At what strain along [0001] under uniaxial stress does the birefringence of Ga3AlN4 (P3m1) reach 0.0166, to within 0.0020? This question is addressed here by calculations with PBE in VASP 6.6.1. The set of settings at which calculations were possible is limited to -2.25, -1.5, -0.75 and 0 %.

At 0 %, the initial run yields 0.0360.
A value that is too high at an extreme setting leaves only one direction open. Accordingly, -1.5 % was examined next, and it gave 0.0213.
A linear estimate from the last two runs places the target near -1.98 %. The closest setting that can be used is -2.25 %, and there the value is 0.0128.
No available setting meets the target. The target of 0.0166 lies between the results for the neighbouring settings -2.25 % and -1.5 %, yet neither result falls within the tolerance. The closer of the two is -2.25 %, with 0.0128. Linear interpolation between them reaches the target at approximately -1.91 %.